The aim was to identify, among 12 crystals of space group Cm that contain selenium, a crystal whose band gap is 1.8 eV to within 0.1 eV, with each candidate calculated in turn by SCAN in VASP. All calculations were carried out on structures that had been relaxed beforehand using r2SCAN. For every candidate, the mean atomic mass was available beforehand and is given below.

```
candidate	mean atomic mass (u)
Ge3Sb2Te3Se2S	94
Ge3Sb2Te3Se3	98
Cd3Te2Se	112
Hf4TeSe2S5	97
Zn3SeS2	57
Cd3SeS2	80
Mg7Te5SeS	66
Mg2SeS	40
Mg3SeS2	36
Zn5HgSe2S4	68
Hg3SeS2	124
Mg3Zn4Cd2Se9	71
```

In earlier results for crystals of space group Cm that contain selenium, crystals with a higher mean atomic mass mostly had a smaller band gap, which guides the selection here.

We began with Mg3SeS2, whose band gap comes out as 3.7 eV. Being too high, this led us to a candidate with a higher mean atomic mass, namely Mg3Zn4Cd2Se9 (71 u), for which the calculation gives 1.8 eV. The search therefore ends with this crystal, which is the one that was sought.